We want the biaxial strain in the (001) plane that brings the electronic permittivity of BaTiO3 (P4mm) to 6.008. A deviation of up to 0.010 is accepted. The runs use PBE, in VASP 6.6.1. Calculations can be run at -0.75, 0, +0.75 and +1.5 %, and at no other setting.

We start at 0 %. The result is 5.825. That is too low. A second point is needed to see the trend. At +0.75 % the value is 5.915. On a straight line through the last two results, the target lies at about +1.53 %. At +1.5 %, the nearest available setting, we get 6.007. The target is met, so the search finishes.